For AlAs (wurtzite), I look for the biaxial strain in the (0001) plane that brings the mean nearest-neighbour distance to 2.407 Å, with a tolerance of 0.004 Å. Each run is a GFN1-xTB calculation in tblite. I can only run the calculation at the following settings: -3, -1.5, 0, +1.5 and +3 %.

My first run is at 0 %. The result is 2.415 Å.

My result is too high at this point. Since stretching a crystal usually moves its atoms apart, the next setting should be -3 %. It gives 2.376 Å.

I now know the target lies between the results at -3 % and 0 %. Trying -1.5 %, between those two, I get 2.395 Å.

The search ends without a match. -1.5 % and 0 % are neighbouring settings whose results bracket 2.407 Å, yet both miss the tolerance. I report 0 % as the closest, at 2.415 Å, and a linear interpolation puts the target near -0.6 %.